Crystals of space group P3m1: screening for a given shear modulus

Goal: find which of 11 crystals of space group P3m1 comes to a shear modulus of 35 GPa, within 2 GPa. I ran SevenNet-l3i5 in SevenNet, one candidate after another.

The table below gives the volume per atom of each candidate, taken from earlier calculations.

```
candidate     volume per atom (Å³)
HfTiC2                       13.69
Al7Co4Ag3                    14.79
Ga6As5P                      23.22
Co2RhRu                      12.75
ScZr2Hf2AlN2                 16.84
AlCoCuIr                     13.02
AlGa3Sb3P                    27.33
Ti2NbAs2C                    15.05
Y2Sc3GaN6                    12.32
AlGa4InP6                    21.75
TaWC                         13.54
```

For crystals of space group P3m1, earlier results point to a pattern: a larger volume per atom usually comes with a lower shear modulus. That is what I went by here.

I started with AlGa3Sb3P, which gives 20 GPa.

Too low. I moved to Ga6As5P, whose volume per atom is smaller at 23.22 Å³, and got 31 GPa.

Linear estimate: volume per atom of about 21.73 Å³. Nearest candidate left: AlGa4InP6 (21.75 Å³), result 37 GPa.

This crystal fits the target within the tolerance, and I stopped the search after three runs.